Among 10 indium-doped crystals, we look for a substitution energy of 2.391 eV within 0.200 eV, calculating one candidate after another with r2SCAN in the unnamed plane-wave code. The table lists the distance to the site's neighbours for each candidate, taken from earlier calculations.

```
candidate	crystal structure	defect	mean distance to neighbours (Å)
MgWO4	P2/c	In-doped, cell of 24 atoms	2.164
Mg2GeO4	spinel	In-doped, cell of 56 atoms	2.035
HfNi2Si2	I4/mmm	In-doped, cell of 25 atoms	2.462
Li2Ga4PtRh	R-3m	In-doped, +2% biaxial strain in the (0001) plane, cell of 32 atoms	2.900
CuPdSi2Ge2	R3m	In-doped, cell of 24 atoms	2.816
ScAgSn	P-62m	In-doped, cell of 27 atoms	2.877
Hg4TeSe3	P3m1	In-doped, cell of 32 atoms	2.760
Cd6Se5S	R3	In-doped, cell of 24 atoms	2.672
SrLu2O4	Cmcm	In-doped, cell of 28 atoms	2.612
CaRuO3	P6_322	In-doped, cell of 30 atoms	2.238
```

Among indium-doped crystals, a larger distance to the site's neighbours has mostly gone with a lower substitution energy in earlier results, and the search uses this as a guide.

We begin with In-doped Hg4TeSe3, which gives −0.554 eV. This is too low, so the next candidate has a smaller distance to the site's neighbours: In-doped CaRuO3, with 2.238 Å. It gives 3.594 eV. Linear estimate from the last two results: a distance to the site's neighbours of about 2.389 Å. The nearest remaining candidate, In-doped HfNi2Si2 at 2.462 Å, gives 2.529 eV. That meets the target of 2.391 eV within the tolerance. The search ends here, after three runs.